## Target volume per atom of GaN (wurtzite) and the strain along [11-20] under uniaxial stress that yields it

Using UPET 0.3.1 with PET-OMat-S, we locate the strain along [11-20] under uniaxial stress at which GaN (wurtzite) reaches a volume per atom of 11.88 Å³ to within 0.01 Å³. The available settings are limited to -1.2, 0, +1.2 and +2.4 %.

The search begins at +2.4 %, which gives 11.91 Å³. So far the result is too high. From physics, stretching a crystal usually gives it more volume. This points to +1.2 %, and the run gives 11.84 Å³. No setting meets the tolerance. The target of 11.88 Å³ lies between the results for +1.2 % and +2.4 %, which are neighbouring settings, but neither result falls within the tolerance. The closer of the two is +2.4 %, with 11.91 Å³. A linear interpolation between the two results reaches the target at about +1.9 %.